Finding a wanted ionisation energy among films that contain gallium

Which of 13 films that contain gallium has an ionisation energy of 4.91 eV, within 0.04 eV? I calculate the ionisation energy with PBE in GPAW, one candidate at a time. For each candidate, the band gap is known from earlier calculations and is given here.

```
candidate,crystal structure,film,band gap (eV)
Al5GaSb6(010),Cm,19.8 Å,0.716
AlGaSbAs(010),Cm,6.3 Å,0.685
Ga2O3(100),C2/m,12.1 Å,1.905
AlGa2SbAs2(100),Imm2,4.2 Å,1.054
GaAs(11-20),wurtzite,8.1 Å,1.394
GaAgSe2(110),I-42d,8.6 Å,1.308
Al2GaAs3(100),Imm2,8.1 Å,1.151
Al2Ga2SbP2N(11-20),–,"8 Å, N at the surface",1.310
Ga3In2As5(100),Imm2,8.4 Å,0.970
Ga3SbAs2(010),Imm2,12.5 Å,0.571
AlGa2Sb2As(010),Imm2,4.3 Å,1.080
GaP(110),zinc blende,7.8 Å,1.353
Ga2InBiAs2(11-20),P3m1,6.4 Å,0.325
```

Among films that contain gallium, a larger band gap mostly goes with a higher ionisation energy, as earlier results show. This tells me which candidate to try. First I calculate GaP(110), which gives 5.35 eV. Since the value is too high, I choose a crystal with a smaller band gap, namely AlGa2Sb2As(010) at 1.080 eV. Its result is 4.93 eV. This crystal meets the requirement, so no further candidates need to be checked.